At which thickness of a film with (10-10) faces does the surface energy of TiSiC2 (P6_3mc) reach 1.881 J/m², within 0.003 J/m²? We answer this with PBE calculations in GPAW 26.7.0. The available runs cover 5.6, 8.4, 11.2 and 14 Å and no other settings.

A first run at 5.6 Å yields 1.755 J/m².

Run one was made at the edge of the available settings. Its value was too low, which leaves settings on one side only. Setting 8.4 Å comes next and gives 1.857 J/m².

The value moved toward the target without reaching it. At 11.2 Å, further on, the result is 1.883 J/m².

With this, the target is met and the search is complete.